Problem: find the biaxial strain in the (001) plane at which the density of Si7C (Amm2) reaches 2.493 g/cm³ within 0.005 g/cm³. The density is calculated with PET-OMat-S in UPET 0.3.1. Runs can be performed at -3.6, -2.4, -1.2 and 0 %, and at no other setting.

The search begins at 0 %, where the value obtained is 2.462 g/cm³. Present result: too low. Relevant relation: stretching a crystal usually lowers its density. Next setting: -2.4 %. Result at -2.4 %: 2.533 g/cm³. A straight line through the two most recent runs puts the target at roughly -1.0 %. The next run uses -1.2 %, the closest possible setting, and yields 2.496 g/cm³. The deviation from 2.493 g/cm³ is within the tolerance. The search is complete after three runs.